I search for the biaxial strain in the (001) plane at which the volume per atom of Sr3Ti2O7 (I4/mmm) comes to 13.44 Å³, accepting a deviation of 0.03 Å³. Each run is a rigid-ion Morse calculation in LAMMPS. Runs are only possible at -2, -1, 0, +1 and +2 %.

At −2 % I obtain 12.85 Å³. So far the value is too low. From physics, stretching a crystal usually gives it more volume. I therefore continue with −1 %, and the result is 12.99 Å³.

I draw a straight line through the last two results. It meets the target near +2.2 %, so I run at +2 %, the closest setting, and get 13.42 Å³. This is within the tolerance, so the search ends here after three runs.